Shear modulus as a selection criterion for crystals of space group I-4m2

This section describes a search among 12 crystals of space group I-4m2 for a shear modulus of 93.9 GPa, with a tolerance of 2.0 GPa. Calculations are performed with PBEsol in Quantum ESPRESSO, one candidate at a time. Values of mean nearest-neighbour distance from earlier calculations are given for each candidate in the following table.

| candidate | mean nearest-neighbour distance (Å) |
|---|---|
| AlGa2As2P | 2.41 |
| AlIn2SbP2 | 2.52 |
| Al2InAs2N | 2.25 |
| Al3AsP2 | 2.39 |
| Al2GaBiAs2 | 2.52 |
| AlGa2PN2 | 2.02 |
| WSi2C3 | 1.92 |
| AlB2AsP2 | 2.08 |
| TiSiO4 | 1.80 |
| Sc2AlN3 | 2.01 |
| In2BAsP2 | 2.33 |
| AlGa2Sb2P | 2.53 |

Candidates are selected using a trend found in earlier results for crystals of space group I-4m2: those with a larger mean nearest-neighbour distance mostly have a lower shear modulus.

The calculation of Al2InAs2N is carried out first and gives 35.1 GPa. The last result falls short of the target. A candidate with a smaller mean nearest-neighbour distance is therefore calculated: TiSiO4 (1.80 Å), which yields 94.4 GPa. The target is thereby met within the tolerance, and this crystal is taken as the one looked for.